The target here is a median optical transition energy of 11.29 eV for SrSnO3 (I4/mcm), accepted within 0.01 eV. Runs at different values of the strain along [110] under uniaxial stress are calculated with HSE06 in VASP 6.6.1 until one meets it. Runs are available only at the following settings: -3.6, -2.4, -1.2 and 0 %.

The first run, at 0 %, gives 11.07 eV. Because the first run was made at an extreme setting and came out too low, every remaining choice lies on one side of it. The workflow therefore moves to -2.4 %, and this run returns 11.22 eV. A straight line through the last two runs reaches the target at about -3.5 %. The nearest available setting is -3.6 %, which gives 11.29 eV. The search is complete after three runs, because this value is within the tolerance.